Calculations with MACE-MPA-0 in MACE were used to find the strain along [11-20] under uniaxial stress at which GaInAsP (R3m) has a transverse strain of 0.22 %, within 0.05 %. Runs can only be carried out at the following settings: -1.5, -0.75, +0.75 and +1.5 %.

A value of −0.46 % was obtained from the first run, at +1.5 %. So far the value is too low. The next setting, +0.75 %, was picked on the side indicated by the fact that a crystal that is stretched in one direction usually shrinks across it, and it gave −0.23 %.

By a linear estimate through the last two runs, about −0.72 % would be needed. At −0.75 %, the nearest setting available, 0.22 % was obtained. The tolerance is met by this value, so the search was concluded.

Below, each of the runs is listed in the order in which it was done.

| strain (%) | transverse strain (%) |
|---|---|
| 1.5 | −0.46 |
| 0.75 | −0.23 |
| −0.75 | 0.22 |